**A prescribed volume per atom for NaZr2CoF11 (C2/m) and the strain along [010] under uniaxial stress required to reach it**

Calculations with PET-OMat-S, performed with UPET, are used to establish at which strain along [010] under uniaxial stress the volume per atom of NaZr2CoF11 (C2/m) comes to 14.91 Å³ within 0.02 Å³. The settings open to calculation are restricted to -2, -1, 0, +1 and +2 %.

The first run, at 0 %, gives 14.75 Å³.

The value obtained so far is too low. Since stretching a crystal usually gives it more volume, the next run is made at +2 %, which gives 14.95 Å³.

Since the target falls between the values obtained at 0 % and +2 %, a run at +1 %, which lies between these settings, follows. The result is 14.85 Å³.

Neither +1 % nor +2 % gives a result within the tolerance, even though these two neighbouring settings bracket the target of 14.91 Å³. The closer of the two is +2 %, with 14.95 Å³. By linear interpolation, the target would be met at about +1.6 %.